# Finding a crystal with a target formation energy among crystals that contain lead

We search among 16 crystals that contain lead for a crystal with a formation energy of -2.42 eV/atom, within 0.10 eV/atom. We calculate the formation energy for one candidate at a time with PBE in GPAW 26.7.0.

The following table collects the mean nearest-neighbour distance of each candidate as obtained in earlier calculations.

```
candidate    structure  mean nearest-neighbour distance (Å)
Sc2ZnPb         P4/mmm                                2.993
Sn2PbS3          P-3m1                                2.935
Ba3Sr3Pb2S2      P-4m2                                3.161
PbClF         P6_3/mmc                                2.714
HfTiPb2O6         Amm2                                2.030
InPb              R-3m                                3.461
ZnPbTe2           R-3m                                3.004
BaTi2PbO6         Imm2                                2.022
TaSnPbC           P3m1                                2.339
WPb2            P6_422                                2.989
HfTiPb2O6         P4mm                                2.058
GePbTeS           Pmmn                                2.910
BaSr3Pb4            Cm                                3.344
SrTiRuPbO6        P4mm                                2.116
Sn2Pb6SeS7        Imm2                                2.906
Pb2TeSe         P4/mmm                                3.198
```

Among crystals that contain lead, earlier results indicate that the mean nearest-neighbour distance and the formation energy mostly rise together, with a larger mean nearest-neighbour distance pointing to a higher formation energy. This guides the search.

SrTiRuPbO6 comes first, with a calculated formation energy of -2.02 eV/atom. This is too high, so we turn to a crystal with a smaller mean nearest-neighbour distance: BaTi2PbO6, with a mean nearest-neighbour distance of 2.022 Å, gives -2.67 eV/atom. A linear estimate from the last two results places the target near a mean nearest-neighbour distance of 2.058 Å. The nearest remaining candidate, HfTiPb2O6 (P4mm) with 2.058 Å, yields -2.39 eV/atom. The value matches the target of -2.42 eV/atom within the tolerance, so this crystal ends the search after three runs.